# On the pressure needed for a given mean nearest-neighbour distance in Ba4NbInO8 (C2/m)

At which pressure does the mean nearest-neighbour distance of Ba4NbInO8 (C2/m) reach 2.23 Å, within 0.01 Å? Calculations with MACE-MPA-0 in MACE answer this. Runs could be performed at 0, 3, 6 and 12 GPa and at no other settings.

At 0 GPa, the first run yields 2.25 Å. The value so far was too high. Since pressure usually brings the atoms closer together, the next run moved to 3 GPa, which gave 2.23 Å. Since this is within the tolerance of the target value, the search was complete after two runs.